## Selection by change in volume per atom among gallium-doped crystals that contain carbon

Among 11 gallium-doped crystals that contain carbon, one with a change in volume per atom of -1.7 %, within 0.2 %, is sought. Candidates are calculated one at a time with r2SCAN in the unnamed code. Earlier calculations give the following values of distance to the site's neighbours for the candidates:

| candidate | crystal structure | defect | mean distance to neighbours (Å) |
|---|---|---|---|
| B4C | R-3m | Ga-doped, cell of 60 atoms | 1.82 |
| GeSn6C5 | P3m1 | Ga-doped, cell of 36 atoms | 1.97 |
| Si8GeC7 | Pm | Ga-doped, cell of 32 atoms | 2.06 |
| Al6C3N2 | R-3m | Ga-doped, cell of 44 atoms | 1.93 |
| Cs2PdC2 | P-3m1 | Ga-doped, cell of 30 atoms | 1.86 |
| Ti4HgPbC2 | P-6m2 | Ga-doped, cell of 32 atoms | 3.05 |
| TaSi4C5 | P3m1 | Ga-doped, cell of 70 atoms | 2.03 |
| Sc6In2CN | Fm-3m | Ga-doped, cell of 40 atoms | 3.14 |
| SiC | C2/m | Ga-doped, cell of 72 atoms | 2.04 |
| C | P6_3/mmc | Ga-doped, cell of 72 atoms | 1.80 |
| Si9GeC4 | Cm | Ga-doped, cell of 28 atoms | 1.98 |

In earlier results for gallium-doped crystals that contain carbon, the change in volume per atom is mostly smaller where the distance to the site's neighbours is larger. Candidates are chosen accordingly.

Starting with Ga-doped SiC gives 0.2 %.

To bring the value down, Ga-doped Ti4HgPbC2 with a larger distance to the site's neighbours (3.05 Å) is calculated next: -1.7 %.

This crystal meets the target -1.7 % within the tolerance and ends the search after two runs.